## Dependence of the density of Ti4CN3 (Cmmm) on the strain along [001] under uniaxial stress

At what strain along [001] under uniaxial stress does the density of Ti4CN3 (Cmmm) come to 5.170 g/cm³, within 0.005 g/cm³? To find out, calculations were run with PBE in Quantum ESPRESSO. Calculations are available only at the settings 0, +1.2, +2.4 and +3.6 %.

A first calculation at +3.6 % gives a value of 5.138 g/cm³. The value so far is too low. Since stretching a crystal usually lowers its density, the next run used +2.4 %, which gave 5.173 g/cm³. The result falls within the tolerance, which ends the search after two runs. Between the runs, an interpolated estimate gives about +2.50 % as the setting for exactly 5.170 g/cm³.